On the share of In replaced by Al required for a given mean nearest-neighbour distance of In3Se2S (single layer)

This section seeks the share of In replaced by Al that brings the mean nearest-neighbour distance of In3Se2S (single layer) to 2.46 Å within 0.01 Å, using a series of PBE calculations in VASP. The set of settings at which calculations were possible is limited to 0, 33.3, 50, 83.3 and 100 %.

The first calculation, at 100 %, gives 2.41 Å.

A value that is too low at an extreme setting leaves only one direction open. Accordingly, 50 % was examined next, and it gave 2.46 Å. The result is therefore within the tolerance, and the search concludes.